Among 13 crystals that contain niobium, we look for one with a longitudinal speed of sound of 5.4 km/s, within 0.1 km/s. Each candidate is calculated in turn with PET-OMAD-S in UPET.

The candidates and their known mean atomic masses are as follows.

| candidate | structure | mean atomic mass (u) |
|---|---|---|
| NbWO4 | Cmmm | 56.8 |
| Nb2W3 | Fmmm | 147.5 |
| TiNb2Mo3N6 | P3m1 | 50.5 |
| HfTa2NbC4 | P2/m | 85.2 |
| TaNbAl6 | Cmmm | 54.5 |
| Ta2NbRu3 | P4/mmm | 126.3 |
| Zr2Nb2CN3 | P4mm | 52.8 |
| NbMo | Imm2 | 94.4 |
| NbWMo2 | Heusler | 117.2 |
| Nb6As5P | C2 | 80.3 |
| NbMo2 | Fmmm | 94.9 |
| TiNbSi2Ge2 | F222 | 57.0 |
| Ti2Nb3Si3 | P6_3/mcm | 57.3 |

The choice of candidate follows a pattern seen earlier for crystals that contain niobium. Where the mean atomic mass is higher, the longitudinal speed of sound is mostly lower.

First comes TiNbSi2Ge2, whose longitudinal speed of sound is 6.6 km/s. Too high. The next candidate should have a higher mean atomic mass, so we take NbMo (94.4 u). Its result is 5.4 km/s. This result lies within the tolerance, which identifies the crystal being searched for.